At which strain along [0001] under uniaxial stress does the volume per atom of AlGaIn2O6 (P-6m2) reach 11.484 Å³, within 0.005 Å³? We answer this with SevenNet-0+D3(BJ) calculations in SevenNet 0.13.0. Runs are restricted to 0, +0.75, +1.5 and +2.25 %, and no other settings can be requested.

The first run, at 0 %, gives 11.421 Å³.

The value so far is too low. Since stretching a crystal usually gives it more volume, the next setting is +0.75 %, which gives 11.452 Å³.

A linear estimate from the last two points puts the target near +1.52 %. We run at +1.5 %, the closest setting, and get 11.485 Å³.

This matches the target of 11.484 Å³ within tolerance. The search stops after three runs.